Minimum direct gap across crystals that contain silicon: finding a suitable candidate

Target: a minimum direct gap of 2.69 eV, within 0.20 eV. Candidates: 14 crystals that contain silicon. Method: HSE06@PBE in GPAW, one crystal per run. The structures used here were first relaxed with r2SCAN. The tabulated values were then calculated on those fixed structures.

The mean atomic mass is already known for every candidate and is listed below.

| candidate | structure | mean atomic mass (u) |
|---|---|---|
| Si2Ge3Sn | Imm2 | 65.5 |
| SiGeP2O | P2_1 | 35.7 |
| Si3Sn3N8 | C2 | 39.5 |
| Si5Ge | Imm2 | 35.5 |
| Zn4SiSnO8 | F-43m | 38.3 |
| Zn3SiGe2N6 | C2/m | 37.8 |
| Si3Ge | Pmma | 39.2 |
| Mg2SiO4 | P-3m1 | 20.1 |
| ZnSiO3 | Cm | 28.3 |
| Al2SiO5 | C2/c | 20.3 |
| Si3Ge3N8 | C2 | 29.6 |
| Si3SnO8 | P2/m | 27.6 |
| Si2N2O | Cmc2_1 | 20.0 |
| Si3SnO8 | Fmm2 | 27.6 |

Among crystals that contain silicon, a higher mean atomic mass has mostly gone with a smaller minimum direct gap in earlier results, and this guides which candidate to try next.

We start with Al2SiO5. It gives 7.94 eV. Too high. We move to a crystal with a higher mean atomic mass, namely Si3Sn3N8 (39.5 u), which gives 2.76 eV. This crystal meets the target of 2.69 eV within the tolerance, so it is the one we were looking for, found after two runs.